The question for VBiSe4 (Cm) is which pressure puts its volume per atom at 22.79 Å³, allowing 0.05 Å³ either way. We find out with PBE+D3(BJ) calculations in GPAW. The settings available for the runs were 0, 0.5, 1 and 2 GPa, and no others.

The search begins at 0 GPa, with a result of 23.07 Å³.

The value so far is too high. Since pressure lowers the volume per atom, the next setting should lie on the side that corrects this, so we try 0.5 GPa, which gives 22.82 Å³.

With this result inside the tolerance, we can stop the search.